# A crystal with a set shear modulus, chosen from crystals of space group Pm-3m

Among 9 crystals of space group Pm-3m, the aim is to find a crystal with a shear modulus of 70.79 GPa, within 4.00 GPa. The calculations use PBE in Quantum ESPRESSO 7.5 and treat one candidate at a time. Earlier calculations provide the volume per atom for every candidate, as listed in the table.

| candidate | volume per atom (Å³) |
|---|---|
| Ca3GeN | 22.36 |
| Li4Br3Cl | 20.01 |
| Ca3GeP | 31.20 |
| CaMg3O4 | 10.98 |
| SnPb3Te4 | 34.75 |
| Mn3PdN | 12.13 |
| Ca3GeAs | 33.25 |
| Sc3ZrN4 | 11.60 |
| ScGa3N4 | 10.30 |

Since earlier results for crystals of space group Pm-3m show that those with a larger volume per atom mostly have a lower shear modulus, the volume per atom of each candidate offered a guide to where its shear modulus would lie.

Starting with CaMg3O4, the calculation gives 98.61 GPa.

The result is too high. Turning to a larger volume per atom, the next candidate is Li4Br3Cl (20.01 Å³), which gives 16.94 GPa.

A straight line through the last two results puts the target at a volume per atom of about 14.06 Å³. Of the candidates left, Mn3PdN comes nearest (12.13 Å³), and it gives 70.93 GPa.

With this, the search has found the crystal it was looking for after three runs.